# Tuning the volume per atom of Pt7Si4 (Imm2) by pressure

We want to find the pressure at which Pt7Si4 (Imm2) has a volume per atom of 14.69 Å³, to within 0.03 Å³. The calculations are done with MACE-MPA-0 in MACE. In this protocol, the allowed settings are fixed to 0, 2, 4 and 8 GPa. Intermediate settings cannot be run.

The starting point is 8 GPa, with a result of 14.44 Å³. Known from physics: pressure lowers the volume per atom. With the current value too low, the search moves to 2 GPa and obtains 14.84 Å³. The last two runs, joined by a straight line, point to roughly 4.3 GPa. At 4 GPa, the nearest setting available, the result is 14.69 Å³. That is close enough to the target, and no further run is needed.